Calculations at the SevenNet-0 level in SevenNet 0.13.0 are used here to find, one by one, which of 11 crystals that contain gold has an elastic constant C33 of 137.3 GPa, within 7.0 GPa. Earlier calculations already provide volume per atom for all candidates, summarised in this table.

```
candidate           volume per atom (Å³)
AgAu5Sn6 (P-3m1)                   23.93
AgAuPd2Sn2 (P-3m1)                 18.71
RbSrAu10 (P6/mmm)                  22.59
In2Au3SnBi3 (P3m1)                 27.73
ScGaAu2O4 (P-3m1)                  13.41
Au5HgSbO6 (P-31c)                  15.37
FeAuSe2 (R3m)                      23.51
Mn2ZnAu (P4/mmm)                   15.79
AuBS2 (P3m1)                       15.96
ScGaAu2Se4 (P-3m1)                 26.22
ScGaAu2S4 (P-3m1)                  22.46
```

Guiding the choice is a rule from earlier results for crystals that contain gold: as volume per atom rises, elastic constant C33 mostly falls. The first candidate is FeAuSe2, with an elastic constant C33 of 67.1 GPa. Too low. Next is AgAuPd2Sn2, whose volume per atom of 18.71 Å³ is smaller, with a result of 140.4 GPa. That matches 137.3 GPa closely enough, so the search stops after two runs.